### Searching among films with (100) faces for a given electron affinity

Here we search 12 films with (100) faces for an electron affinity of 3.8 eV, allowing 0.1 eV either way. Every calculation is a PBEsol run in GPAW, made for one candidate before moving on. All geometries were taken from earlier relaxations with PBE. We begin with the band gap of each candidate, known from previous calculations and set out below.

| candidate | crystal structure | film | band gap (eV) |
|---|---|---|---|
| RbAlO2(100) | Pna2_1 | 8.5 Å | 2.061 |
| AlGa2SbP2(100) | I-4m2 | 4.1 Å | 0.933 |
| ZnSO4(100) | I-4 | 10.0 Å | 4.274 |
| Si2GeC(100) | Pmn2_1 | 6.7 Å | 0.550 |
| Na3PSe4(100) | P-42_1c | 11.1 Å | 1.442 |
| GaAlN2(100) | Pmn2_1 | 9.5 Å | 2.334 |
| ZnGeN2(100) | Pna2_1 | 8.3 Å | 1.106 |
| MnCdS2(100) | Pmn2_1 | 6.1 Å | 0.626 |
| Ga2InAsP2(100) | Imm2 | 8.1 Å | 1.190 |
| SiGeO4(100) | P-42_1m | 4.4 Å | 3.687 |
| HfSiSe(100) | P4/nmm | 7.1 Å | 0.201 |
| Pb3SeS2(100) | C2/m | 12.9 Å | 0.954 |

In earlier results for films with (100) faces, those with a larger band gap have mostly had a smaller electron affinity, so we choose candidates with this in mind. The first candidate is SiGeO4(100), whose electron affinity comes out at 4.2 eV. Too high, so a larger band gap is wanted. We take ZnSO4(100) (4.274 eV), which yields 3.8 eV. This is the crystal we were looking for, so the search ends here.